The question is which of 12 crystals that contain silver has a bulk modulus of 68.1 GPa, within 5.0 GPa. The bulk modulus is calculated with LDA in VASP 6.6.1, one candidate at a time. From earlier calculations, the formation energy of each candidate is already known:

```
candidate          formation energy (eV/atom)
Li2AgPd (Heusler)                      -0.330
GaInAg2Te4 (Fmm2)                      -0.192
Ni2AgSn (Heusler)                      -0.111
KAg2BN2 (I4/mmm)                       -0.047
Cu5AgCl6 (P3m1)                        -0.528
AgMo3 (Pm-3n)                           0.339
Li2AlAg (Heusler)                      -0.192
LiAg2 (P2/m)                           -0.158
ZnAg (CsCl type)                       -0.065
InCdAg (Fmmm)                          -0.026
Li2AgSn (Heusler)                      -0.356
CoAg (WC type)                          0.486
```

To pick the next candidate, it helps that earlier results for crystals that contain silver show the bulk modulus mostly rising with the formation energy: a higher formation energy tends to mean a higher bulk modulus. A first run on GaInAg2Te4 yields 51.9 GPa. The value falls short, so the choice falls on Ni2AgSn, which has a higher formation energy of -0.111 eV/atom. It gives 175.2 GPa. Since the result is above the target, I picked LiAg2, with a lower formation energy of -0.158 eV/atom, and got 69.1 GPa. This crystal matches 68.1 GPa within tolerance, which ends the search.